Using GPAW with PBEsol, a series of runs for SnSiO4 (Cmmm) was made to locate the strain along [001] under uniaxial stress that gives a minimum direct gap of 2.169 eV to within 0.005 eV. At -1, -0.5, 0, +0.5 and +1 %, and at no other setting, runs could be performed.

The search begins at +0.5 %, where the result is 2.121 eV.

One value that is too low does not indicate how the setting should change, so 0 % is tried next and gives 2.144 eV.

A straight line through the last two runs reaches the target at about −0.54 %. The nearest available setting is −0.5 %, which gives 2.167 eV.

Since this is within the tolerance, no further runs are needed, and the search is complete after three runs.